Selecting from crystals that contain oxygen by longitudinal speed of sound

The aim is to find, among 13 crystals that contain oxygen, a crystal whose longitudinal speed of sound is within 0.08 km/s of 8.27 km/s. Each candidate is calculated in turn with MACE-MPA-0 in MACE. The table lists the volume per atom of each candidate from previous calculations.

| candidate | structure | volume per atom (Å³) |
|---|---|---|
| Sc7Ga5Ge6O30 | P1 | 12.433 |
| MnFeS2O8 | C2/m | 12.774 |
| Sc2AlGaO6 | R3 | 10.507 |
| Cd2SiGeO6 | R3 | 11.270 |
| LaScAs2O8 | I-4m2 | 13.840 |
| AuAsO2 | R-3m | 15.121 |
| Ba2NbRuO6 | Fm-3m | 13.850 |
| SrGe2PbO6 | Fm-3m | 11.771 |
| HfSnO3 | R3m | 14.898 |
| Cd2SnO4 | Pbam | 13.202 |
| Y6MoO12 | R-3 | 13.952 |
| Mg2ZrHfO6 | R3 | 11.940 |
| Y3Sc2In3O12 | R3 | 13.525 |

Earlier results for crystals that contain oxygen show that those with a larger volume per atom mostly have a lower longitudinal speed of sound, which guides the choice.

HfSnO3 comes first and gives 5.06 km/s. Too low. The next candidate has a smaller volume per atom: Sc2AlGaO6, at 10.507 Å³, gives 8.24 km/s. This crystal matches the target of 8.27 km/s within tolerance and is the one sought, found after two runs.